Using SIESTA with LDA, the minimum direct gap is calculated for candidates from 12 crystals of space group Cc, one at a time, until one reaches 5.69 eV within 0.10 eV. Each structure had already been relaxed with PBEsol, and these calculations were performed on the resulting geometries. The candidates, with their previously known mean atomic masses, are these:

```
candidate  mean atomic mass (u)
InSbSe3                   94.70
TiSiN2O                   23.99
YSbSe3                    89.52
Ga2Se3                    75.27
SiO2                      20.03
HfGe2N4                   54.25
HfSiN2O                   50.12
Ge2SiN4                   32.77
SiGeN2O                   28.95
GaSbSe3                   85.68
ScSbSe3                   80.73
BiSbSe3                  113.53
```

Among crystals of space group Cc, a higher mean atomic mass has mostly gone with a smaller minimum direct gap in earlier results. This trend is used to choose which candidate to try.

The search starts with GaSbSe3, which gives 0.85 eV.

The result lies below the target. The next choice, SiO2, has a lower mean atomic mass of 20.03 u and gives 5.75 eV.

This is the crystal that was sought, and the search ends here.